At which uniaxial strain along z does the minimum direct gap of K2S (antifluorite) come to 2.54 eV, within 0.01 eV? We settle this by calculations with PBEsol in the unnamed code. Calculations are available only at the following settings: -3, -2.5, -2, -1.5, -1, -0.5, 0, +0.5, +1, +1.5, +2 and +3 %.

We begin at 0 % and obtain 2.58 eV. Since the result is too high and one point says nothing about the trend, we add a run at −3 %. It gives 2.66 eV. Drawing a straight line through the two most recent results, the target lies at roughly +1.50 %. At the nearest setting, +1.5 %, the result is 2.52 eV. Following a straight line through the previous two results leads to about +0.86 %, so the next run is at +1 %. It gives 2.54 eV. The result lies within the tolerance of the target value, so no further runs are needed.